Identifying one of the crystals that contain tin with a specified Fermi velocity

Target for this search: a Fermi velocity of 2.916 ×10⁵ m/s, within 0.200 ×10⁵ m/s, among 11 crystals that contain tin. The candidates are calculated one by one with PBEsol in VASP 6.6.1. The crystal structures were relaxed beforehand with PBE. The candidates and their known values of the mean atomic mass are listed below.

<table>
<tr><th>candidate</th><th>structure</th><th>mean atomic mass (u)</th></tr>
<tr><td>CuAuSn2</td><td>P-3m1</td><td>124</td></tr>
<tr><td>SiSn2C</td><td>Pmm2</td><td>69</td></tr>
<tr><td>GaCo2Sn</td><td>P4/mmm</td><td>77</td></tr>
<tr><td>TaGeSnC</td><td>Pmm2</td><td>96</td></tr>
<tr><td>In2AgSn</td><td>P4/mmm</td><td>114</td></tr>
<tr><td>AuPtSn2</td><td>P-3m1</td><td>157</td></tr>
<tr><td>CdSnTeSe</td><td>R3m</td><td>109</td></tr>
<tr><td>MnAlCoSn</td><td>F-43m</td><td>65</td></tr>
<tr><td>In2NiSn</td><td>P4/mmm</td><td>102</td></tr>
<tr><td>AuPdSn2</td><td>P-3m1</td><td>135</td></tr>
<tr><td>SnPb3</td><td>R3m</td><td>185</td></tr>
</table>

For crystals that contain tin, previous results indicate that the Fermi velocity is mostly higher when the mean atomic mass is higher. This is used to order the candidates.

Starting with CuAuSn2, the result was 11.047 ×10⁵ m/s.

The result exceeds the target. The next candidate is therefore SiSn2C, whose mean atomic mass is lower at 69 u. Its result was 6.042 ×10⁵ m/s.

The value lies above the target. The next calculation was for MnAlCoSn, which has a lower mean atomic mass (65 u), and the result was 2.851 ×10⁵ m/s.

The result matches the target of 2.916 ×10⁵ m/s, so this is the crystal that was looked for. The search took three runs.